This search covers 9 crystals that contain magnesium. The aim is a minimum optical phonon frequency of 107 cm⁻¹, within 4 cm⁻¹, calculated with PBEsol+D3(BJ) in SIESTA, one crystal after another. For guidance we list the known mean atomic mass of each candidate:

```
candidate,structure,mean atomic mass (u)
Mg2SeS,R-3m,39.9
Mg5ZnTe6,P-31m,79.4
MgCd4Se5,I-4m2,86.9
KMgP,P4/nmm,31.5
Mg4CdSe3S2,I-4m2,51.1
KMgSb,P4/nmm,61.7
MgHgS2,I-42d,72.3
KMgAs,P4/nmm,46.1
MgHg3Se2S2,R3m,106.0
```

Earlier results for crystals that contain magnesium show that those with a higher mean atomic mass mostly have a lower minimum optical phonon frequency. This guides the choice of candidates.

First candidate: Mg4CdSe3S2. Its minimum optical phonon frequency comes out at 40 cm⁻¹.

That is too low, so we move to a crystal with a lower mean atomic mass: KMgP, at 31.5 u. It gives 117 cm⁻¹.

The linear estimate from the last two results points to a mean atomic mass near 34.0 u. The closest remaining candidate is Mg2SeS, at 39.9 u. Result: 148 cm⁻¹.

Against expectation, Mg2SeS takes us further from the target. Clearly the mean atomic mass is not the only factor. We carry on. Since the value is too high, we try KMgAs, which has a higher mean atomic mass (46.1 u). Result: 107 cm⁻¹.

That settles it. This crystal is the one sought, found after four runs.